I wanted one of 10 crystals of space group Cc that contain oxygen with a shear modulus of 72 GPa, within 2 GPa. The candidates were calculated one by one with PBEsol in VASP 6.6.1.

Earlier calculations give the following formation energy for the candidates:

```
candidate,formation energy (eV/atom)
Ti2N2O,-1.97
ZrSiN2O,-1.90
TiSiN2O,-1.80
SiGeP2O,-0.61
HfGeN2O,-1.36
SiGeAs2O,-0.54
SiGeSb2O,-0.38
Si2CSO,-0.87
TiGeN2O,-1.25
Mg2SiGeO6,-2.58
```

Looking at earlier results for crystals of space group Cc that contain oxygen, those with a higher formation energy tend to have a lower shear modulus. I used that to pick candidates.

Starting with SiGeP2O, the calculated shear modulus is 32 GPa.

That's below the target. Next is TiSiN2O, whose formation energy is lower at -1.80 eV/atom, and it gives 44 GPa.

That's too low, so next is a crystal with a lower formation energy: Mg2SiGeO6, at -2.58 eV/atom. It gives 72 GPa.

This crystal fits 72 GPa, which means the search is over after three runs.